Task: among 10 crystals that contain oxygen, find one with an elastic constant C11 of 185 GPa, within 9 GPa. Method: MACE-MPA-0+D3(BJ). Program: MACE. One candidate per run. Known values of volume per atom from earlier calculations are given in the table for each candidate.

```
candidate       structure  volume per atom (Å³)
MgTiCdSnO6             R3                 11.73
Hf2SiGeO8             I-4                 10.09
Sc3Al2Ga2InO12         R3                 10.41
BaCaTi2O6            P4mm                 12.41
RbLiTa2O6           Fm-3m                 12.78
Ta2AgBiO7          P4/mmm                 14.85
La2ZnSiO6          P4/mmm                 11.29
Ba2TaBiO6           Fm-3m                 16.22
Sc2CdSnO6           P-3m1                 13.21
Al4As3PO16            I-4                 16.25
```

Earlier results for crystals that contain oxygen show a trend. Those with a larger volume per atom mostly have a lower elastic constant C11. This guides the choice of candidates. The search starts with La2ZnSiO6. Result: 309 GPa. Too high. So the next candidate has a larger volume per atom. This is Sc2CdSnO6, at 13.21 Å³. Result: 182 GPa. This crystal is the one sought. The search ends.